**Selection of a crystal with a target maximum zone-centre phonon frequency without LO shift from crystals that contain bromine**

Among 16 crystals that contain bromine, the one with a maximum zone-centre phonon frequency without LO shift of 3502 cm⁻¹, within 100 cm⁻¹, was sought. The maximum zone-centre phonon frequency without LO shift was calculated for one candidate at a time with rVV10 in the unnamed code. Values of the mean nearest-neighbour distance, obtained in earlier calculations, are available for all candidates and are listed below.

```
candidate	structure	mean nearest-neighbour distance (Å)
CrSBr	Pmmn	2.451
MnCoBr2Cl2	C2/m	2.544
BiTeBr	Pnma	3.074
CdSnBr4	P4/nmm	2.852
GaSBr	Pmmn	2.484
Au5HBr4	I4/mmm	2.282
MgGe2Br6	P-3m1	2.811
CuH12C4Br2N20	P4nc	1.247
ScPbPBr2	P-6m2	2.860
SnAs2H22C16Br6F2	P-1	1.396
ZnPb2Br6	I4/mmm	2.840
NbBr3O	C2/m	2.373
RbKAl2Br8	Cmmm	2.726
MnNiBr2Cl2	C2/m	2.517
C5Br4	P2_1/c	1.626
AgPbSeBr	P4/nmm	2.781
```

Earlier results for crystals that contain bromine show that those with a larger mean nearest-neighbour distance mostly have a lower maximum zone-centre phonon frequency without LO shift. This relation was used to guide the choice of candidates.

First, AgPbSeBr was calculated, yielding a maximum zone-centre phonon frequency without LO shift of 166 cm⁻¹. This result is too low, so a candidate with a smaller mean nearest-neighbour distance was taken next: CuH12C4Br2N20, with a mean nearest-neighbour distance of 1.247 Å. It gave 3459 cm⁻¹. The search was accordingly concluded, this crystal being the one that was looked for.